## Picking a crystal with a set effective hole mass from crystals of three elements

Which of these 9 crystals of three elements has an effective hole mass of 0.333 mₑ, give or take 0.030 mₑ? One candidate at a time, PBEsol calculations in VASP 6.6.1 answer that.

Based on earlier calculations, the candidates have the following band gap:

```json
[
  {"candidate": "Al4As3P", "structure": "R3m", "band gap (eV)": 1.27},
  {"candidate": "NaLi5S3", "structure": "Imm2", "band gap (eV)": 3.31},
  {"candidate": "Mg3Zn2Se5", "structure": "C2/m", "band gap (eV)": 0.38},
  {"candidate": "NaCaI3", "structure": "Pnma", "band gap (eV)": 3.45},
  {"candidate": "Zr3SiO8", "structure": "P2/m", "band gap (eV)": 2.60},
  {"candidate": "InAgI2", "structure": "I4/mcm", "band gap (eV)": 0.40},
  {"candidate": "Li2GeSe3", "structure": "Imm2", "band gap (eV)": 0.58},
  {"candidate": "NaInTe2", "structure": "I4/mcm", "band gap (eV)": 0.53},
  {"candidate": "ZnSn2O3", "structure": "C2/m", "band gap (eV)": 1.31}
]
```

For crystals of three elements, earlier results suggest that a larger band gap usually comes with a larger effective hole mass, so the choice follows that trend.

1. A first run on NaCaI3 yields 1.035 mₑ.
2. Since the result is above the target, I picked ZnSn2O3, with a smaller band gap of 1.31 eV, and got 0.742 mₑ.
3. That is too high, so a crystal with a smaller band gap comes next: InAgI2, whose band gap is 0.40 eV. It gives 0.336 mₑ.

Close enough: this is the crystal that was wanted.